Finding the biaxial strain in the (001) plane that gives HfO2 (Pca2_1) a chosen strain normal to the plane

Calculations with PBEsol in VASP are used to answer one question: at which biaxial strain in the (001) plane does HfO2 (Pca2_1) reach a strain normal to the plane of −1.2 %, within 0.1 %? The available settings are limited to -2, -1, +1 and +2 %. Other settings cannot be computed.

We start at +1 %. The result is −0.6 %. Here the result is too high. Since a crystal that is stretched in a plane usually gets thinner across it, we can tell where to look rather than guess. The next run uses +2 %, and it yields −1.2 %. That is close enough to −1.2 %, and we can stop here.